The aim was a mean nearest-neighbour distance of 2.458 Å for GaAs (zinc blende), within 0.003 Å, by varying the thickness of a film with (110) faces. Calculations used SevenNet-l3i5 in SevenNet 0.13.0. Only 4.1, 8.2, 12.2 and 16.3 Å are available as settings for the runs.

At 16.3 Å, the result is 2.472 Å.

The result of the first run was too high. That run used a setting at the end of the range, so only one side was left to search. With 12.2 Å, the value was 2.466 Å.

We went further in the same direction, to 8.2 Å. This gives 2.457 Å.

The target was 2.458 Å, and this result is within the tolerance. The search ended after three runs.

Each run from the steps above is given in the table below, in the order performed.

```
thickness (Å),mean nearest-neighbour distance (Å)
16.3,2.472
12.2,2.466
8.2,2.457
```